The task is to find the pressure at which the volume per atom of TaNb2VN4 (R3m) reaches 10.233 Å³, within 0.007 Å³. This is answered by calculations with PBE in VASP 6.6.1. Only the settings 0, 1.5, 3 and 4.5 GPa are available for the runs.

The first run, at 1.5 GPa, gives 10.273 Å³. With the value too high, the choice of the next setting follows from physics: pressure lowers the volume per atom. The run at 3 GPa gives 10.228 Å³. The result agrees with the target of 10.233 Å³ within the tolerance, so the search is complete after two runs.